Screening films that contain scandium by band gap

Among 11 films that contain scandium, we look for one with a band gap of 2.186 eV, to within 0.090 eV. Each candidate is calculated in turn with PBE, using VASP 6.6.1. The following table lists the mean nearest-neighbour distance for each candidate, taken from earlier calculations.

```
candidate	crystal structure	film	mean nearest-neighbour distance (Å)
ScTaRu2Si2(100)	Pmn2_1	6.0 Å	2.47
ScAlN2(10-10)	R-3m	4.4 Å	1.94
ScN(110)	rock salt	6.4 Å	2.08
ScAlO3(001)	Pnma	7.5 Å	1.93
ScNiSi(010)	Pnma	6.0 Å	2.47
ScAl2Ga3N6(100)	–	10 Å, Sc at the surface	1.91
ScZn2(001)	I4_1/amd	17.7 Å	2.75
ScZn3(0001)	P6_3/mmc	8.8 Å	2.73
Sc3AlInN5(010)	Imm2	6.8 Å	2.18
YSc2Al2N5(100)	C2/m	18.4 Å	2.06
YSc2AlIn2N6(110)	–	10 Å, Al at the surface	2.12
```

For films that contain scandium, earlier results suggest that where the mean nearest-neighbour distance is larger, the band gap is mostly smaller. That points us toward the next candidate.

We start with ScTaRu2Si2(100), which gives 0.000 eV.

The value falls short, so we go to ScAl2Ga3N6(100), whose mean nearest-neighbour distance of 1.91 Å is smaller. We obtain 2.149 eV.

This is the crystal we were looking for, and the search ends here.